### Search over biaxial strain in the (010) plane for a target density of ZrMo5N6 (C2/m)

Calculations with PBEsol in VASP 6.6.1 were used to find at which biaxial strain in the (010) plane the density of ZrMo5N6 (C2/m) came to 8.828 g/cm³, within 0.020 g/cm³. The calculations could be set up only at the following settings: 0, +1, +2 and +3 %.

The first calculation was done at +3 % and gave 8.593 g/cm³.
At this point the result was too low. It is known that stretching a crystal usually lowers its density, so the search moved to +2 %. This gave 8.704 g/cm³.
From the last two runs, a linear estimate placed the target near +0.9 %. The closest setting that could be used was +1 %, where the value was 8.820 g/cm³.
This met the target within the tolerance. In all, three runs were made.